A target band gap among crystals that contain selenium

This section searches 12 crystals that contain selenium for one with a band gap of 0.327 eV, to within 0.080 eV. Candidates are calculated one at a time with rSCAN in GPAW 26.7.0. The crystal structures were not relaxed with the method used for the properties but, in a preceding step, with r2SCAN. Each candidate's mean atomic mass is known from the outset and is listed below.

| candidate | mean atomic mass (u) |
|---|---|
| Ta2Se5 (C2/m) | 108.11 |
| Sn3TeSeS (P3m1) | 99.13 |
| ZnCu2GeTe2Se2 (P1) | 84.78 |
| HgSe (P3_221) | 139.78 |
| SiSe2 (P3_121) | 62.01 |
| Ga2CdSe4 (I-4) | 81.11 |
| Sn2TeSe (P4/mmm) | 111.00 |
| LiInSe2 (P-4m2) | 69.93 |
| CdSe (wurtzite) | 95.69 |
| ZnSe (zinc blende) | 72.18 |
| NaAgSe (P4/mmm) | 69.94 |
| Zn4SeS3 (Pm) | 54.58 |

Earlier results for crystals that contain selenium indicate that a higher mean atomic mass mostly goes together with a smaller band gap. The choice of candidates was based on this.

The first calculation is made for LiInSe2 and gives 1.653 eV. The value exceeds the target, and the search therefore moves to a higher mean atomic mass. For Ta2Se5, with a mean atomic mass of 108.11 u, the result is 0.000 eV. The last two results define a straight line that reaches the target at a mean atomic mass of about 100.56 u. Of the candidates not yet calculated, Sn3TeSeS (99.13 u) is closest, and its result is 0.275 eV. This crystal therefore meets the target of 0.327 eV, and no further candidates need to be examined.